We want to find the biaxial strain in the (0001) plane at which LiTaO3 (R3c) has a minimum direct gap of 4.20 eV, within 0.01 eV. The runs are done with r2SCAN, using VASP 6.6.1. The structures used here were not relaxed with the same method. They had been relaxed earlier with PBEsol. It is worth stating the constraint explicitly: the only settings available for runs are 0, +0.75, +1.5 and +2.25 %.

The first calculation is done at 0 %. It gives 4.25 eV.

With the first run at one end of the range and its value too high, there is only one direction left to search. +0.75 % comes next and yields 4.23 eV.

The last step went the right way but not far enough, so we go on to +2.25 %. This gives 4.17 eV.

The straight line through the two most recent results crosses the target close to +1.50 %. So we run at +1.5 %, the nearest setting, and get 4.20 eV.

That lies within the tolerance of the target, so the search ends here.